**Biaxial strain in its plane and the minimum direct gap of WMoTe4 (single layer)**

This section determines the biaxial strain in its plane at which the minimum direct gap of WMoTe4 (single layer) reaches 1.148 eV, within 0.010 eV. The question is answered by calculations with PBEsol in the unnamed plane-wave code. Calculations can be performed only at the following settings: 0, +0.8, +1.6 and +2.4 %.

The first run, at 0 %, gives 1.178 eV.

At the limit of the range the value obtained was higher than required. The search therefore moves inward to +0.8 %, for which the calculation gives 1.113 eV. Although the results for the adjacent settings 0 % and +0.8 % enclose the target of 1.148 eV, both lie outside the tolerance. Of the two, 0 % gives the closer value, 1.178 eV. On a linear interpolation the target would be reached at about +0.37 %.